The aim is to find the pressure at which Ba2HgB2O6 (R-3m) has a minimum direct gap of 1.538 eV, within 0.020 eV. Each run is a BLYP calculation in VASP. The structures used here come from an earlier relaxation with PBE. The available settings are 0, 4, 8 and 12 GPa, and runs at any other setting are not possible.

At 8 GPa, the result is 1.955 eV.

Too high. To find the direction, a second run follows at 12 GPa, giving 2.041 eV.

The direction was wrong. Going to the other side, at 4 GPa, gives 1.841 eV.

The direction was right, but the step was too short. Continuing to 0 GPa gives 1.544 eV.

That meets the target of 1.538 eV. Search complete.

The following table gives all runs in the order in which they were carried out.

```json
[
  {"pressure (GPa)": 8, "minimum direct gap (eV)": 1.955},
  {"pressure (GPa)": 12, "minimum direct gap (eV)": 2.041},
  {"pressure (GPa)": 4, "minimum direct gap (eV)": 1.841},
  {"pressure (GPa)": 0, "minimum direct gap (eV)": 1.544}
]
```